We determine the biaxial strain in the (001) plane for which the density of Ba2SnPbO6 (P4/mmm) comes to 8.05 g/cm³, within 0.03 g/cm³, by a sequence of calculations with PET-OMAD-S in UPET 0.3.1. At settings other than -3, -1.5, 0, +1.5 and +3 %, no runs could be done.

At 0 %, the first calculation yields 7.73 g/cm³. It is known that stretching a crystal usually lowers its density. With the current value too low, the search therefore moves to -3 %, where the result is 8.07 g/cm³. With this value the tolerance is met, and the search is complete.